Which pressure brings the mean nearest-neighbour distance of Si7Ge (Amm2) to a set value

Using PBEsol in GPAW, we calculate the mean nearest-neighbour distance of Si7Ge (Amm2) at several values of the pressure until it reaches 2.3154 Å, within 0.0020 Å. Here the available settings are 0, 1.5, 3, 4.5 and 6 GPa, and results exist for no others.

Starting at 0 GPa, the result is 2.3594 Å. The result up to now is too high. It is known that pressure usually brings the atoms closer together, so the setting should be changed in that sense, and we therefore try 1.5 GPa, obtaining 2.3470 Å. A straight line through the last two runs reaches the target at about 5.3 GPa. The nearest available setting is 6 GPa, which gives 2.3146 Å. This is within the tolerance, so the search ends here after three runs.